For Ti3Pb (P6_3/mmc), we search for the biaxial strain in the (0001) plane that brings the volume per atom to 19.271 Å³, allowing a deviation of 0.040 Å³. All runs use r2SCAN in VASP 6.6.1. Only the following settings are available for runs: 0, +1.2, +2.4 and +3.6 %.

We begin at 0 % and obtain 18.436 Å³.

Because stretching a crystal usually gives it more volume, a result that is too low points toward +2.4 %. Running at +2.4 %, we obtain 19.011 Å³.

The linear estimate from the last two runs is about +3.5 %. The nearest setting we can use is +3.6 %, and it yields 19.289 Å³.

The value falls within the tolerance, so no further runs are needed. In all, the search took three runs.